# Which value of the strain along [1-100] under uniaxial stress brings GaN (wurtzite) to the wanted mean nearest-neighbour distance

My goal was a mean nearest-neighbour distance of 1.9386 Å for GaN (wurtzite), within 0.0006 Å, by adjusting the strain along [1-100] under uniaxial stress. I did the calculations in UPET 0.3.1 at the PET-MAD-S 1.6 level. The settings available to me are -1, 0, +1 and +2 %, and nothing in between.

The first calculation was at +2 %. It came out at 1.9511 Å. The last result was too high, and since stretching a crystal usually moves its atoms apart, +1 % was the sensible next setting. That run gave 1.9480 Å. I was heading the right way but hadn't reached the target, so I tried −1 % next. The result was 1.9389 Å. This meets the target of 1.9386 Å within the tolerance, and I ended the search after three runs.